The question is which biaxial strain in its plane brings the mean nearest-neighbour distance of ZrTeSe (single layer) to 2.767 Å, within 0.001 Å. Calculations with PBE in GPAW answer it. The available settings are -2, -1, 0, +1 and +2 %. No others can be run.

The first run, at −2 %, gives 2.755 Å.

The value so far is too low. It is known that stretching a crystal usually moves its atoms apart. This points to 0 %. The run there gave 2.767 Å. The value falls inside the tolerance. The search took two runs in all.